I search for the biaxial strain in its plane that brings the band gap of GeBiSbTe4 (single layer) to 0.827 eV ± 0.010 eV, calculating with GLLB-SC in GPAW 26.7.0. The geometries come from an earlier relaxation with PBEsol. I can run calculations only at the following settings: -0.5, 0, +0.5 and +1 %.

Run one, at +0.5 %: 0.695 eV.

Too low so far. I probe −0.5 % to see which way the value moves, and obtain 0.827 eV.

That meets the target: at −0.5 %, the value is 0.827 eV, after two runs.